At what biaxial strain in the (001) plane does the density of GaAgHg2Te4 (I-42m) reach 7.10 g/cm³, to within 0.01 g/cm³? We answer this with calculations using PBEsol in VASP. The setting cannot be varied freely here, because results can be obtained at -2.25, -1.5, -0.75 and 0 % and at no other values.

A first calculation at 0 % yields 7.03 g/cm³. At this stage the value is too low. It is known that stretching a crystal usually lowers its density, and so the setting -1.5 % should bring the value closer to the target. The run gives 7.10 g/cm³. This falls within the tolerance, and with it the search ends after two runs in all.